Runs with PBEsol in the unnamed code are used to pin down the strain along [010] under uniaxial stress at which the uniaxial stress of WMo5N6 (C2/m) equals 8.9 GPa, to within 1.0 GPa. Worth bearing in mind that runs are limited to -2, -1, +1 and +2 %.

A first calculation at -2 % comes out at -10.5 GPa. Because more stretching needs more tensile stress, and the current value is too low, +1 % is the setting to try next. It gives 4.9 GPa. On a straight line through the last two results, the target would lie at about +1.8 %. The nearest setting to hand is +2 %. It gives 9.4 GPa. That is near enough to 8.9 GPa. Search finished after three runs.